# Adjustment of strain along [010] under uniaxial stress to reach a prescribed transverse strain for HfTaMoC3 (C2/c)

Sought is the strain along [010] under uniaxial stress at which HfTaMoC3 (C2/c) has a transverse strain of -0.621 %, within 0.060 %. Calculations with PET-MAD-S 1.6 in UPET are used. Results can be obtained at -2, -1, +1 and +2 % and at no intermediate or additional settings.

At -1 %, a value of 0.300 % is obtained. It is known that a crystal that is stretched in one direction usually shrinks across it. With the current value too high, +1 % was therefore chosen next, and -0.320 % was obtained.

A linear estimate from the last two runs puts the target near +2.0 %. At +2 %, the closest setting available, -0.620 % is obtained. The target of -0.621 % is thus met within the tolerance, and the search is concluded after three runs.